We seek the pressure at which the minimum direct gap of TiCoSb (half-Heusler) comes to 1.97 eV, within 0.01 eV. Each run is a calculation with r2SCAN in VASP 6.6.1. Runs are possible at 0, 2, 4 and 6 GPa and at no other setting.

The first run, at 0 GPa, gives 1.92 eV.

The opening run sat at one end of the range of settings. Its value is too low. This leaves only the settings on one side. The search continues with 2 GPa, which yields 1.95 eV.

A straight line through the last two runs reaches the target at about 3.3 GPa. The nearest available setting is 4 GPa, and it gives 1.98 eV.

The tolerance is satisfied. The search therefore ends.